We sought the pressure at which the shortest interatomic distance of Ru (Pm-3m) reaches 2.512 Å within 0.001 Å, using PBE calculations in the unnamed plane-wave code. Calculations are available only at the following settings: -2, -1, 0, 0.3, 0.7, 1.5, 3, 5, 7.5 and 10 GPa.

The search started at -2 GPa with a result of 2.519 Å. It is known that pressure usually brings the atoms closer together. As the value so far was too high, the search moved to 1.5 GPa, where the result was 2.506 Å. From a linear estimate based on the last two runs, the target should be reached near -0.12 GPa. The run at 0 GPa, the nearest available setting, gives 2.512 Å. The tolerance is thus satisfied, and the search terminates after three runs.

The table below summarizes all runs described above, in chronological order.

```
pressure (GPa)	shortest distance (Å)
-2	2.519
1.5	2.506
0	2.512
```